At which biaxial strain in the (001) plane does the volume per atom of Cs2PdI6 (I4/mmm) come to 40.4 Å³, within 0.1 Å³? The following runs with PBEsol in CP2K settle this. In this workflow the setting can take the values -1, -0.5, 0, +0.5 and +1 % and nothing in between.

The search begins with a run at 0 %, which gives 39.7 Å³.

So far the result is too low, and stretching a crystal usually gives it more volume. The search therefore moves to +1 %, on the side that corrects this, and obtains 40.4 Å³.

With that, the target is reached within the tolerance and the workflow stops.